## Search among crystals of space group P-3m1 for a target volume per atom

Among 9 crystals of space group P-3m1, a crystal with a volume per atom of 26.0 Å³, to within 0.7 Å³, was sought. Candidates were calculated one after another with PBE, using VASP 6.6.1.

The mean atomic mass of each candidate was already known and is listed in the following table.

| candidate | mean atomic mass (u) |
|---|---|
| Cd2Te3 | 122 |
| MgTl2O2 | 93 |
| Nb2As3 | 82 |
| Al2C3 | 18 |
| Li2F3 | 14 |
| Hf2TiB2 | 85 |
| Al3C2 | 21 |
| Ga2C3 | 35 |
| Cd2Cu2O | 74 |

Earlier work on crystals of space group P-3m1 had shown a general tendency for a higher mean atomic mass to accompany a larger volume per atom, and the search followed this tendency.

The first candidate was Li2F3, whose volume per atom came out as 9.7 Å³. To raise the result, a candidate with a higher mean atomic mass was selected, namely Cd2Te3 (122 u). It gave 29.8 Å³. A linear estimate based on the last two results gave a mean atomic mass of about 102 u. The candidate MgTl2O2, with 93 u, was closest and resulted in 19.0 Å³. The search ended without a match. The results so far, together with the rule that guided the search, placed the mean atomic mass of the wanted crystal between 93 u and 122 u, but none of the untried candidates had a mean atomic mass in that range. The closest result was that of Cd2Te3, at 29.8 Å³.